At which share of Bi replaced by Sb does the mean nearest-neighbour distance of ZrCoBi (half-Heusler) come to 2.642 Å, within 0.002 Å? The question is addressed by calculations with PET-OMat-S, carried out in UPET 0.3.1. Runs can be carried out at 0, 25, 50, 75 and 100 %, and at no other settings.

Starting at 25 %, the calculation returns 2.672 Å.
Too high a value after one run leaves the direction open, so 0 % is tried next and gives 2.697 Å.
According to a linear estimate from the last two runs, the target lies at about 55 %. A run at the nearest available setting, 50 %, gives 2.662 Å.
Drawing a straight line through the two most recent results puts the target near 79 %. The closest setting that can be used, 75 %, yields 2.643 Å.
Since the target of 2.642 Å is met within the tolerance, the search stops here.

The following table collects every run described in this article, arranged in the sequence in which it was performed.

```json
[
  {"share replaced (%)": 25, "mean nearest-neighbour distance (Å)": 2.672},
  {"share replaced (%)": 0, "mean nearest-neighbour distance (Å)": 2.697},
  {"share replaced (%)": 50, "mean nearest-neighbour distance (Å)": 2.662},
  {"share replaced (%)": 75, "mean nearest-neighbour distance (Å)": 2.643}
]
```